At which biaxial strain in the (0001) plane does the band gap of MgCdSeS (P3m1) reach 1.50 eV, within 0.01 eV? WC calculations in Elk answer this. The crystal structures were relaxed beforehand with PBE. The answer is limited to the computed settings, which are -0.75, 0, +0.75 and +1.5 %.

At 0 %, the starting point, the result is 1.48 eV. The value is below the target. With one point the direction is unknown, so the next run is at +1.5 %, giving 1.39 eV. Wrong direction: the next run is at −0.75 %, on the other side, giving 1.50 eV. The run at −0.75 % gives 1.50 eV, which meets the target of 1.50 eV.